For MoSi2C3 (P3m1), we search for the biaxial strain in the (0001) plane that gives a volume per atom of 11.292 Å³ within 0.010 Å³. The runs use PBEsol in VASP 6.6.1. Calculations are available only at 0, +0.5, +1 and +1.5 %.

The search begins at +0.5 %, with a result of 11.204 Å³.

The value so far is too low. Since stretching a crystal usually gives it more volume, the next run uses +1 %. It gives 11.290 Å³.

This is within the tolerance of the target, so the search stops.